Here are 13 crystals of space group R3m. We want one whose Young's modulus comes to 39 GPa, within 9 GPa. Candidates are calculated one after another with PET-MAD-S 1.6 in UPET 0.3.1. For each candidate, the volume per atom comes from earlier calculations. They are listed below.

```
candidate    volume per atom (Å³)
Al4Ga4Sb7As                28.357
Ga3In2P5                   22.396
SiGeSn2                    28.179
Zr2Rh2BiSb                 21.331
La3AgIr8                   18.676
Zn3Cd4Te6Se                31.351
CdHgTeS                    30.322
Mg5TeS4                    24.598
YSc2In2N5                  12.438
Ti3Nb2V2N7                  9.621
GaTlAsP                    25.247
LiCuBrF                    17.664
AlGa3TlP5                  21.658
```

For crystals of space group R3m, the volume per atom and the Young's modulus tend to move in opposite directions. Earlier results show that a larger volume per atom mostly means a lower Young's modulus. The search follows that hint.

Starting with YSc2In2N5, we get 273 GPa. The result is too high. The next pick is SiGeSn2, with a larger volume per atom of 28.179 Å³. It returns 60 GPa. A linear estimate from the last two results points to a volume per atom near 29.731 Å³. The closest remaining candidate is CdHgTeS, with 30.322 Å³. Its result is 40 GPa. It lies within the tolerance, so this is the crystal that was sought. The search took three runs.